Target: a lattice parameter a of 4.290 Å within 0.009 Å, among 9 crystals with the cubic perovskite structure that contain oxygen. Each candidate was calculated individually with MACE-MPA-0 using MACE 0.3.16. The mean atomic mass of each candidate, known beforehand, is listed below.

| candidate | mean atomic mass (u) |
|---|---|
| CaRuO3 | 37.83 |
| BaSnO3 | 60.81 |
| LiNbO3 | 29.57 |
| BaRuO3 | 57.28 |
| SrRuO3 | 47.34 |
| NaSbO3 | 38.55 |
| SrPbO3 | 68.56 |
| CaTaO3 | 53.80 |
| SrTaO3 | 63.31 |

The choice of candidates relied on earlier results for crystals with the cubic perovskite structure that contain oxygen, in which the lattice parameter a is mostly larger where the mean atomic mass is higher.

For SrTaO3, the first candidate, the calculated lattice parameter a is 4.061 Å.

To raise the result, a candidate with a higher mean atomic mass was selected: SrPbO3, with 68.56 u. It gives 4.287 Å.

The result matches the target of 4.290 Å within the tolerance, so this is the crystal sought.